The aim is to find the biaxial strain in the (0001) plane at which Na2LiBr2Cl (P3m1) has a mean nearest-neighbour distance of 2.8257 Å (tolerance 0.0020 Å). Calculations were run with PET-OMat-S in UPET 0.3.1. The available settings are limited to -3, -2, -1 and 0 %.

Starting at 0 %, the value obtained is 2.8384 Å. It is known that stretching a crystal usually moves its atoms apart. As the value at this point was too high, -2 % was chosen next and returned 2.8118 Å.

The last two runs, joined by a straight line, point to about -1.0 %. Taking the nearest available setting, -1 %, gives 2.8254 Å. That lies close enough to 2.8257 Å, and the search stops after three runs.